AlGa3O6 (Cm): setting the minimum direct gap with the biaxial strain in the (001) plane

Using HSE06@PBE in GPAW, we look for the biaxial strain in the (001) plane that brings the minimum direct gap of AlGa3O6 (Cm) to 4.69 eV, with a tolerance of 0.01 eV. The atomic positions and cell shapes were relaxed in advance, using PBEsol. The available settings are limited to -1.5, -1, -0.5 and 0 %.

Starting at 0 %, the result is 4.53 eV. The first run already used a setting at one end of the range, and its result came out too low. That leaves only the settings on one side, so the next run uses -0.5 %, which gives 4.59 eV.

A linear estimate from the last two runs points to about -1.33 %. The nearest setting we can use is -1.5 %, and it gives 4.69 eV. The result falls within the tolerance, so the search is finished after three runs.